TaNbTl2S5O (Pmmm): adjusting pressure to reach a chosen density

Goal: find the pressure at which the density of TaNbTl2S5O (Pmmm) reaches 7.08 g/cm³, within 0.01 g/cm³. We run PET-OMAD-S calculations in UPET. The setup allows runs at 0, 1, 2 and 3 GPa and at no other settings.

The run at 1 GPa gives 6.95 g/cm³. The value so far is too low. Since pressure raises the density, the next run moves to 2 GPa, which gives 7.02 g/cm³. A straight line through the last two runs reaches the target at about 2.9 GPa. The nearest available setting is 3 GPa, and it gives 7.09 g/cm³. The result falls within the tolerance, and the search ends.